Which of 11 point defects in crystals that contain carbon has a change in volume per atom of 1.122 %, within 0.200 %? We calculate the change in volume per atom one candidate at a time with PET-OMat-S in UPET. The distance to the site's neighbours of each candidate is known from earlier calculations and is listed in the following table.

| candidate | crystal structure | defect | mean distance to neighbours (Å) |
|---|---|---|---|
| TiSiC2 | P3m1 | 16.7% N | 1.959 |
| YNi2B2C | I4/mmm | La-doped, cell of 30 atoms | 2.612 |
| TaSiC2 | P3m1 | 25% P | 2.294 |
| Ta3CN2 | Amm2 | Ti-doped, cell of 36 atoms | 2.179 |
| Si6GeC5 | Pmm2 | 20% B | 2.040 |
| Hf5Nb3C8 | P4/mmm | 6.25% P | 2.389 |
| W2Si3C5 | R3m | B-doped, cell of 40 atoms | 1.750 |
| Nb2AlC | P6_3/mmc | B-doped, cell of 32 atoms | 2.225 |
| In2CS | R3m | 25% Hg | 2.262 |
| Si5C | I-4m2 | N-doped, cell of 30 atoms | 2.075 |
| HfTi2CN2 | Imm2 | Fe-doped, cell of 30 atoms | 2.248 |

Earlier results for point defects in crystals that contain carbon show that those with a larger distance to the site's neighbours mostly have a larger change in volume per atom, and this guided the choice of candidates.

The first calculation, for Fe-doped HfTi2CN2, yields −0.204 %.

This is too low, so a crystal with a larger distance to the site's neighbours comes next: TaSiC2 with 25% P, whose distance to the site's neighbours is 2.294 Å. It gives 12.672 %.

This is too high, so a crystal with a smaller distance to the site's neighbours comes next: In2CS with 25% Hg, whose distance to the site's neighbours is 2.262 Å. It gives 1.917 %.

The guiding rule, applied to the results gathered so far, narrows the distance to the site's neighbours of the wanted crystal to the range from 2.248 Å to 2.262 Å. None of the candidates left to try falls within it, so the screening stops short of its aim, the nearest value being the 1.917 % found for In2CS with 25% Hg.